Setting the maximum zone-centre vibration frequency of HfO2 (P4_2/nmc) by varying the share of Hf replaced by Zr

Using SevenNet with SevenNet-0, runs at several settings were made to find the share of Hf replaced by Zr at which the maximum zone-centre vibration frequency of HfO2 (P4_2/nmc) is 682.6 cm⁻¹, within 1.0 cm⁻¹. Only the settings 0, 25, 50, 75 and 100 % were available for the runs.

Starting at 25 %, the calculation returns 687.3 cm⁻¹. As the value so far is too high and one run gives no direction, a second calculation at 50 % was carried out, with the result 682.5 cm⁻¹.

This is close enough to the target of 682.6 cm⁻¹, so the search ended after two runs. Interpolation between the runs places exactly 682.6 cm⁻¹ at roughly 49.5 %.